Using VASP 6.6.1 with r2SCAN, we search for the strain along [100] under uniaxial stress giving BaCu2O2 (I4_1/amd) a minimum direct gap of 1.57 eV, within 0.01 eV. Any run has to use one of -1, 0, +1 and +2 %.

First, at 0 %: 1.65 eV. This lies above the target. A second run at +1 % sets the direction and gives 1.61 eV. A straight line through the last two runs reaches the target at about +2.0 %. The nearest available setting is +2 %, which gives 1.57 eV. Since this falls within the tolerance, no further run is needed.